To find the pressure at which GeO2 (P6_222) attains a lattice parameter a of 5.1976 Å, within 0.0200 Å, we performed a series of PBE calculations with CP2K 2026.2. Since runs are possible only at 0, 3, 6 and 9 GPa, the answer is restricted to these values.

The first calculation, at 0 GPa, gives 5.4199 Å.

It is known that pressure usually shortens the lattice parameters. As the current result was too high, this pointed to 3 GPa as the next setting, and the run there gave 5.3193 Å.

The straight line defined by the last two results crosses the target at approximately 6.6 GPa, so the next run was made at 6 GPa, the nearest available setting. It yields 5.2108 Å.

This is close enough to the target of 5.1976 Å to fall within the tolerance, which ended the search.